On the biaxial strain in the (0001) plane at which ZrTa4C5 (R-3m) attains a prescribed volume per atom

For ZrTa4C5 (R-3m), the aim is a volume per atom of 11.21 Å³, within 0.02 Å³, and the quantity to be varied is the biaxial strain in the (0001) plane. The calculations were carried out at the SevenNet-l3i5 level in SevenNet. Calculations are, however, available only at -3, -2, -1 and 0 %, so the answer must be drawn from these settings alone.

We begin at 0 %, which gives 11.60 Å³. Because stretching a crystal usually gives it more volume, a value that is too high indicates which side of the range to explore. The next run, at −2 %, yields 11.35 Å³.

On a linear estimate, the target should be met at approximately −3.1 %. The closest setting on offer is −3 %, and there the result is 11.22 Å³. As this is within the tolerance of the target, the search is complete, having required three runs in all.